We seek the biaxial strain in the (0001) plane that brings the mean nearest-neighbour distance of Sb4Se3 (R-3m) to 2.8730 Å. The tolerance is 0.0030 Å. Calculations use rev-vdW-DF2 in VASP. Calculations are available only at -3, -1.5, 0, +1.5 and +3 %.

The first run, at 0 %, gives 2.8864 Å. The current result is too high. It is known that stretching a crystal usually moves its atoms apart. The search therefore moves to -3 %, which gives 2.8593 Å. Drawing a straight line through the last two results points to about -1.5 %. At the nearest setting, -1.5 %, the result is 2.8726 Å. The run at -1.5 % gives 2.8726 Å and meets the target.